Which of 12 crystals of four elements had a band gap of 2.05 eV, within 0.20 eV? To find out, we calculated the band gap of one candidate at a time, using revPBE in SIESTA 5.4.2. All structures had been relaxed with PBEsol before we ran the calculations described here. The table below lists the mean atomic mass of each candidate, which was already known before the search.

| candidate | structure | mean atomic mass (u) |
|---|---|---|
| TaGeSnC | P3m1 | 96 |
| BaSrTi2O6 | P4mm | 42 |
| CaTiAsI | Pmm2 | 72 |
| ZrTi2WC4 | R-3m | 52 |
| Al2GaInO6 | Cm | 33 |
| YAl3Ga2N6 | P3m1 | 33 |
| Mg2SiSnN4 | I-4 | 31 |
| Ta2NbMoC4 | C2/m | 75 |
| Sc2SiGeO7 | Cm | 28 |
| HfTi2WO8 | C222 | 49 |
| Sc2Al3Ga2N7 | Cm | 29 |
| NaLiNb2O6 | R3 | 31 |

We used a trend seen in earlier results for crystals of four elements: those with a higher mean atomic mass mostly had a smaller band gap. This guided which candidate we picked.

1. As the first candidate we took YAl3Ga2N6. The result was 0.61 eV.
2. This was too low, so next we chose a crystal with a lower mean atomic mass: Sc2Al3Ga2N7, whose mean atomic mass is 29 u. It gave 2.09 eV.

The value lay within the tolerance, so this crystal was the one, and the search was complete after two runs.